Search among crystals that contain palladium for a target maximum atomic spin moment

To identify a crystal with a maximum atomic spin moment of 0.71 μB (tolerance 0.08 μB) among 11 crystals that contain palladium, candidates were calculated sequentially with AM05 in SIESTA 5.4.2. All calculations used geometries relaxed beforehand with PBEsol.

Values of density of states near the Fermi level for each candidate, from earlier calculations, are listed below.

| candidate | structure | DOS within 0.2 eV of the Fermi level (states/eV per atom) |
|---|---|---|
| ZnCo3Ni3Pd | P4mm | 1.2 |
| Fe2Ni3Pd3 | Pm | 1.0 |
| Co2PdPt | Pmmm | 1.2 |
| Ni5Pd3 | Pm | 2.0 |
| CoPd | P3m1 | 0.9 |
| FeCoPd | P3m1 | 1.2 |
| Co5Pd | P4/mmm | 1.1 |
| ZnCo3Au3Pd | P4mm | 1.1 |
| Ni7Pd | Fm-3m | 1.7 |
| MnCo3Pd2Pt2 | Pmmm | 1.5 |
| Fe2PdPt | Pmmm | 0.6 |

Among crystals that contain palladium, a higher density of states near the Fermi level has mostly been found together with a smaller maximum atomic spin moment in earlier results. This trend is used to select candidates.

MnCo3Pd2Pt2 is calculated first and gives 2.76 μB. The result exceeds the target. The next candidate has a higher density of states near the Fermi level: Ni5Pd3 (2.0 states/eV per atom), which gives 0.76 μB. This meets the target of 0.71 μB, so the search ends with this crystal after two runs.